# Matching a wanted maximum atomic spin moment among crystals of four elements

Which of 13 crystals of four elements has a maximum atomic spin moment of 2.472 μB, within 0.060 μB? To answer this, the candidates are calculated one at a time with PBEsol in the unnamed plane-wave code. Below, the mean nearest-neighbour distance of each candidate is given. All values stem from earlier calculations.

| candidate | structure | mean nearest-neighbour distance (Å) |
|---|---|---|
| MnFe2Ni5Ir4 | Pmmm | 2.533 |
| Cd2Co3Cu3N2 | P-4m2 | 2.066 |
| CoNiCu4Ag2 | Pm | 2.514 |
| TiCrSiC3 | P3m1 | 1.913 |
| Ca2TiFeO6 | P4/mmm | 2.017 |
| CeYCu2Se4 | C2/m | 2.488 |
| Ti2NbVO8 | P1 | 1.921 |
| ZrHfCo4Ni4 | Cmmm | 2.382 |
| Ti3CrCN3 | Cm | 2.052 |
| LaTiAl2O6 | P4/nbm | 1.945 |
| FeNi3PtIr3 | P-4m2 | 2.544 |
| La2TiNiO6 | Fm-3m | 2.083 |
| KMnCoAs2 | I-4m2 | 2.534 |

Earlier work on crystals of four elements gives a rule. A larger mean nearest-neighbour distance mostly means a larger maximum atomic spin moment. The search follows this rule.

The search starts with CeYCu2Se4. It gives 0.867 μB.

This lies below the target. A crystal with a larger mean nearest-neighbour distance is tried next: FeNi3PtIr3, at 2.544 Å. The result is 2.444 μB.

This is the crystal that was looked for. The search ends here.